Using SevenNet 0.13.0 with SevenNet-l3i5, candidates among 9 crystals of space group I-4m2 that contain selenium are calculated one by one until one has a maximum zone-centre phonon frequency without LO shift of 133.55 cm⁻¹, within 10.00 cm⁻¹. Listed here: bulk modulus for every candidate, taken from earlier calculations.

```
candidate,bulk modulus (GPa)
CdHg2Te2Se,36.7
Cd2HgSe2S,47.2
BeHg2Te2Se,44.5
Hg5Te4Se,35.3
MgCd2Se2S,47.6
Zn5Te4Se,47.8
MgHg2Te2Se,36.2
MgZn2Se3,50.8
BeCd2Se2S,55.1
```

Earlier results for crystals of space group I-4m2 that contain selenium show that those with a higher bulk modulus mostly have a higher maximum zone-centre phonon frequency without LO shift. This guides the choice. For BeCd2Se2S, taken first, the maximum zone-centre phonon frequency without LO shift is 477.34 cm⁻¹. Since the value is too high, a crystal with a lower bulk modulus is chosen next. This is Hg5Te4Se, with 35.3 GPa, and it gives 134.49 cm⁻¹. That matches. Search done after two runs.